Here we're looking for the pressure that gives Sb2TeS2 (I4/mmm) a volume per atom of 24.114 Å³, within 0.100 Å³. The calculations are done with PET-OMat-S in UPET. Keep in mind that the choices are 0, 2, 4 and 8 GPa. We can't do a run at any other setting.

The first run, at 2 GPa, gives 24.941 Å³. So far the result is too high. The physics helps here: pressure lowers the volume per atom. Following that, we pick 4 GPa, which comes out at 24.177 Å³. This result meets the target within the tolerance, and with two runs made, we're finished.